**Searching crystals of 5 elements for a given formation energy**

Among 11 crystals of 5 elements, we look for one with a formation energy within 0.100 eV/atom of −1.530 eV/atom. Calculations with r2SCAN in GPAW are run for one candidate at a time.

For all candidates, the mean atomic mass is known in advance:

| candidate | structure | mean atomic mass (u) |
|---|---|---|
| In6NiCu2Ag3Au3 | R3 | 119.3 |
| HfTiTaNbN4 | P2/m | 69.5 |
| BaSrTiNbO6 | F-43m | 46.2 |
| CuAgHgSnSe4 | Ama2 | 100.8 |
| Ba4Zr2HfTiO12 | I4mm | 57.5 |
| TiCu4GeSe3S3 | Cm | 59.0 |
| Ba4TiTa2FeO12 | I4/mmm | 60.3 |
| CsSnIBrCl | Pmmm | 98.8 |
| ZnCdSnPbAs4 | I-4 | 100.4 |
| In2CdSnAs3P | Cc | 89.6 |
| Si2Ge3SnPbC | Pm | 76.5 |

The choice is guided by earlier results for crystals of 5 elements, in which a higher mean atomic mass mostly comes with a higher formation energy. The first candidate is In2CdSnAs3P, with a formation energy of −0.279 eV/atom. Too high. A lower mean atomic mass should help, so the next candidate is Si2Ge3SnPbC, with a mean atomic mass of 76.5 u. It gives 0.313 eV/atom. Contrary to expectation, the result for Si2Ge3SnPbC lies further from the target. The mean atomic mass is only a rough guide, and we continue. To bring the value down, we pick a crystal whose mean atomic mass is lower: BaSrTiNbO6, at 46.2 u. The result is −3.271 eV/atom. From a straight line through the two latest results, we expect the target near a mean atomic mass of 60.9 u. The nearest remaining candidate is Ba4TiTa2FeO12, with 60.3 u, which gives −3.104 eV/atom. Since the value is too low, we choose HfTiTaNbN4, whose mean atomic mass is higher, at 69.5 u. Its result is −1.485 eV/atom. This is the crystal we were looking for, so the search ends here.